Tuning the change in volume per atom of Zr2HfTiO8 (P-42m) by pressure

The target is a change in volume per atom of −3.076 % for Zr2HfTiO8 (P-42m), with an accepted deviation of 0.100 %. The required pressure is found from a series of PBEsol calculations in VASP 6.6.1. Calculations can be performed only at 2.5, 5, 7.5 and 10 GPa.

At 2.5 GPa, a value of −1.060 % is obtained in the first run. With the first run made at a limit of the range and its value too high, settings on only one side are left for consideration. 7.5 GPa is selected next. The result is −3.016 %. The search therefore ends, the target of −3.076 % having been reached within the tolerance after two runs.